The question is which of 13 crystals that contain aluminium has a minimum direct gap of 4.57 eV, within 0.20 eV. Candidates were calculated one after another with r2SCAN using VASP 6.6.1. The mean nearest-neighbour distance of each candidate, as known from earlier calculations, is listed in the following table.

| candidate | structure | mean nearest-neighbour distance (Å) |
|---|---|---|
| LaY2AlO6 | Pmn2_1 | 1.98 |
| Al3GaIn2As3P3 | Cm | 2.42 |
| Sr2AlBiO6 | Fm-3m | 2.10 |
| AlGaIn2Sb4 | Amm2 | 2.72 |
| LiAlO2 | P3m1 | 1.77 |
| Y2Al3N5 | I4/mmm | 1.98 |
| Al4GaAsP4 | R3m | 2.37 |
| AlCuSeS | R3m | 2.26 |
| AlGaIn3N5 | R3m | 2.01 |
| Al3Ru | P4_2/mnm | 2.44 |
| AlGaSe3 | C2/m | 2.43 |
| LuAlO3 | P3m1 | 1.92 |
| HfAl4Si2GeO14 | Cm | 1.72 |

In the search, use was made of the tendency, seen in earlier results for crystals that contain aluminium, of a larger mean nearest-neighbour distance to go mostly with a smaller minimum direct gap.

The search was begun with LiAlO2, for which 2.84 eV was obtained.

A crystal with a smaller mean nearest-neighbour distance was needed after this low value, and HfAl4Si2GeO14, at 1.72 Å, was calculated, giving 4.71 eV.

This crystal was therefore identified as the one sought, after two runs.